**Reaching a chosen lattice parameter a in LaS (rock salt) by adjusting the share of La replaced by Lu**

The target is a lattice parameter a of 5.516 Å (within 0.030 Å) for LaS (rock salt). Calculations with PBE in CP2K locate the required share of La replaced by Lu. Within this study, simulations are restricted to 0, 25, 50, 75 and 100 %.

The first run, at 50 %, gives 5.671 Å. Above target after one run, the search continues at 75 %, with a result of 5.535 Å. The result agrees with the target of 5.516 Å within the tolerance, and the search is complete.